We run CP2K with PBE on LaS (rock salt) and change the biaxial strain in the (001) plane until the mean nearest-neighbour distance lands on 2.933 Å, within 0.005 Å. The runs are limited to -2.4, -1.6, -0.8 and 0 %, and nothing in between.

We start at 0 % and get 2.948 Å.
Right now we are too high. Here the physics helps: stretching a crystal usually moves its atoms apart. That points us to -0.8 %, which gives 2.924 Å.
No setting does the job. The neighbours -0.8 % and 0 % bracket 2.933 Å, but both miss the tolerance. Of the two, -0.8 % gets nearest, with 2.924 Å. Interpolating linearly between them, we would hit 2.933 Å at about -0.50 %.